Search over share of Se replaced by Te for Se (P3_121): the mean nearest-neighbour distance should come to 2.6442 Å within 0.0200 Å. Calculations: r2SCAN+D3(BJ), VASP. The available settings are 0, 33.3, 66.7, 83.3 and 100 %, and no runs can be made at other values.

Run 1 at 0 % yields 2.3835 Å.

With the first run at one end of the range and its value too low, there is only one direction left to search. 66.7 % comes next and yields 2.6398 Å. That lies close enough to the target of 2.6442 Å, and the search stops here after two runs.